Which share of I replaced by Br brings YCI (single layer) to the target lattice parameter b?

The aim is to find the share of I replaced by Br at which YCI (single layer) reaches a lattice parameter b of 6.9014 Å, to within 0.0100 Å. We use PBEsol calculations, run in GPAW. We can only run the calculation at 0, 25, 50, 75 and 100 %.

At 50 %, the first run gives 7.0233 Å. The result is too high, and with just one run the direction is unclear. We therefore try 0 %, which gives 7.1716 Å. A linear estimate based on the last two runs gives about 91 %. The closest available choice is 100 %, which yields 6.8974 Å. This is close enough to the target of 6.9014 Å, and the search ends after three runs.